# Choosing the biaxial strain in the (010) plane for a set density in Ga4AsPN2 (Pm)

This search looks for the biaxial strain in the (010) plane that gives Ga4AsPN2 (Pm) a density of 5.03 g/cm³ ± 0.01 g/cm³. The runs are made with PET-OMat-S in UPET. Results can be obtained at 0, +0.8, +1.6 and +2.4 % only.

A first calculation at 0 % yields 5.12 g/cm³. So far the value is too high. It is known that stretching a crystal usually lowers its density. This points to +1.6 % as the next setting. The result is 5.03 g/cm³. This is within the tolerance of the target. The search ends with two runs in total.